Among 10 films that contain scandium, a crystal with a minimum direct gap of 1.7 eV, within 0.1 eV, is sought. Candidates are calculated one after another with HSE06, using the unnamed plane-wave code. The following table gives, for each candidate, the mean nearest-neighbour distance taken from earlier calculations.

| candidate | crystal structure | film | mean nearest-neighbour distance (Å) |
|---|---|---|---|
| Sc2TeS2(010) | Immm | 7.6 Å | 2.58 |
| ScTaO4(110) | P2/c | 3.7 Å | 1.94 |
| CuScO2(11-20) | R-3m | 9.6 Å | 1.88 |
| Sr2ScBiO6(11-20) | R-3 | 5.8 Å | 2.08 |
| Sc6TeO12(10-11) | R-3 | 11.8 Å | 1.95 |
| ScInS2(11-20) | P6_3/mmc | 3.7 Å | 2.57 |
| ScVO4(101) | I4_1/a | 4.4 Å | 1.74 |
| ScInSe2(11-20) | R3m | 5.7 Å | 2.64 |
| ScZrTaO6(100) | P4_2nm | 4.8 Å | 1.91 |
| ScHfTaO6(100) | P4_2nm | 7.2 Å | 1.95 |

For films that contain scandium, the minimum direct gap is mostly smaller where the mean nearest-neighbour distance is larger, according to earlier results. This relation informs the selection. Beginning with Sc6TeO12(10-11), the calculation yields a minimum direct gap of 4.8 eV. Because the result lies above the target, the choice falls on a crystal with a larger mean nearest-neighbour distance, namely ScInSe2(11-20) (2.64 Å). The calculated value is 1.7 eV. This crystal is therefore the one sought, and the search ends here.